## A scan over the thickness of a film with (0001) faces to reach a wanted mean nearest-neighbour distance for Li3Bi (P6_3/mmc)

The question here is at which thickness of a film with (0001) faces the mean nearest-neighbour distance of Li3Bi (P6_3/mmc) reaches 2.747 Å, within 0.002 Å. We answer it with PET-MAD-S 1.6 calculations in UPET 0.3.1. Runs can be done at 4.2, 8.5, 12.7 and 16.9 Å, but not at any setting in between or beyond.

The search begins at 4.2 Å, with a result of 2.678 Å. The value from the first run, taken at one end of the settings, is too low. Settings on one side are all that is left to try. Next comes 12.7 Å, giving 2.741 Å.

The direction was right, but the step fell short. Continuing to 16.9 Å gives 2.746 Å. This result is close enough, so no further runs are needed.